## Dependence of the formation energy of Mg4OF6 (P4_2/nmc) on share of Mg replaced by Ca

At which share of Mg replaced by Ca does Mg4OF6 (P4_2/nmc) attain a formation energy of -3.3152 eV/atom, to within 0.0200 eV/atom? This was determined from PBEsol calculations performed with Quantum ESPRESSO. Calculations are available only at the following settings: 0, 12.5, 50, 75 and 100 %.

The first run, at 75 %, gives -3.6451 eV/atom. This is too low, and since the direction of change is not yet known, a second run was made at 12.5 %. It gives -3.3743 eV/atom. The last step went in the right direction but not far enough, so the next run was made further on, at 0 %. It gives -3.3287 eV/atom. The result is within the tolerance, so no further runs were required.